Find, with PBE+D3(BJ) in Quantum ESPRESSO, the pressure that gives GaBAsN (P-6m2) a change in volume per atom of -4.82 % within 0.30 %. The calculations can be run at 0.5, 1, 1.5 and 2 GPa and at no other setting.

Start at 2 GPa, which gives -8.27 %.

Since the first run, at an end setting, already gave a value that is too low, only one side is left. Next: 1 GPa, giving -4.68 %.

The result is close enough to -4.82 %, so the search is complete after two runs.

Between the runs, an interpolation puts exactly -4.82 % at about 1.039 GPa.